## Share of Cd replaced by Mn as a control parameter for the gap between filled and empty levels of CdS (wurtzite)

The question addressed here is at which share of Cd replaced by Mn the gap between filled and empty levels of CdS (wurtzite) reaches 0.776 eV, within 0.040 eV. It is answered by LDA calculations in SIESTA. The available runs are restricted to 0, 5.56, 12.5 and 25 %, and no intermediate settings can be computed.

A first calculation at 0 % gives 1.235 eV. The search began at an extreme of the available settings. The value obtained there was too high, which leaves only settings on one side. Of these, 12.5 % is taken next and gives 0.791 eV. The target, 0.776 eV, is thus reached within the tolerance after two runs.